### Finding the biaxial strain in the (001) plane at which MgSiGeSnN4 (Cm) reaches a target band gap

For MgSiGeSnN4 (Cm), the biaxial strain in the (001) plane is varied until the band gap comes to 1.866 eV, within 0.010 eV. The calculations use HSE06@PBE in GPAW 26.7.0. Before these calculations, all structures were relaxed with r2SCAN. The choice of setting is restricted to -1, 0, +1 and +2 %.

At 0 %, the result is 1.726 eV.
This is below the target. One run does not show which way to go, so a second run is made at −1 %. It gives 1.657 eV.
The last two results, joined by a straight line, reach the target at about +2.0 %. At +2 %, the nearest available setting, the result is 1.868 eV.
This matches the target within tolerance. Three runs in total.